Search over shear strain ε_xy for a set shortest interatomic distance in Rh (fcc)

Target: a shortest interatomic distance of 2.633 Å for Rh (fcc), within 0.003 Å. The setting varied is shear strain ε_xy, and each run uses LDA in the unnamed plane-wave code. No settings other than 0, +0.29, +0.57, +0.86, +1.14, +1.43, +1.71 and +2 % are available for calculation.

A first run at 0 % yields 2.655 Å. The first run used a setting at one end of the available range, and its value was too high. Only settings on one side therefore remain, and the next is +0.29 %, which gives 2.648 Å. Drawing a straight line through the last two results gives about +0.91 %, so the next run is at +0.86 %, the nearest setting. It gives 2.632 Å. This is within the tolerance, so the search ends.

The table below gives every run, in chronological order.

\begin{tabular}{lr}
\hline
strain (\%) & shortest distance (Å) \\
\hline
0 & 2.655 \\
0.29 & 2.648 \\
0.86 & 2.632 \\
\hline
\end{tabular}